Which share of Si replaced by Ge puts the formation energy of Si3N4 (I-43d) where we want it

To find the share of Si replaced by Ge that brings the formation energy of Si3N4 (I-43d) to -0.1033 eV/atom (within 0.0500 eV/atom), I ran a series of PBEsol calculations with GPAW. The settings available are 0, 16.7, 66.7, 83.3 and 100 %. No other values can be run.

Starting at 83.3 %, the run gives -0.2593 eV/atom. This falls short of the target. To find out which way to move, the next run is at 16.7 %, and it comes out at -0.9217 eV/atom. A linear estimate from the last two runs says about 99 %. So the next run is at 100 %, the nearest available, giving -0.0970 eV/atom. That is within the tolerance, so the search stops here.